Target: a strain normal to the plane of -3.0 %, within 0.3 %, for PdPt3Si2 (Amm2). Setting varied: biaxial strain in the (010) plane. Method: MACE-MPA-0 in MACE. No setting other than -2, -1, +1 and +2 % can be run.

At +1 %, the first run yields -1.3 %. The value so far is too high. Since a crystal that is stretched in a plane usually gets thinner across it, the next run uses +2 %, which gives -3.2 %. The result lies close enough to -3.0 %, within the tolerance, and the search is complete. An interpolation between runs puts the setting for exactly -3.0 % near +1.89 %.